Calculations with PBEsol, performed in VASP 6.6.1, are used to find the biaxial strain in the (0001) plane that brings the volume per atom of Si2Ge (P-3m1) to 20.4 Å³ within 0.1 Å³. Only the settings -3.6, -2.4, -1.2 and 0 % could be sampled in the runs.

A first run at −3.6 % gives 19.8 Å³.

It is known that stretching a crystal usually gives it more volume. With the value so far too low, −2.4 % was therefore calculated next, giving 20.1 Å³.

The straight line through the two latest values crosses the target at roughly −1.2 %. Accordingly, −1.2 % is chosen as the nearest available setting, and 20.5 Å³ is obtained.

The result therefore agrees with the target of 20.4 Å³ within the tolerance, so no further runs were made. In total, three runs were required.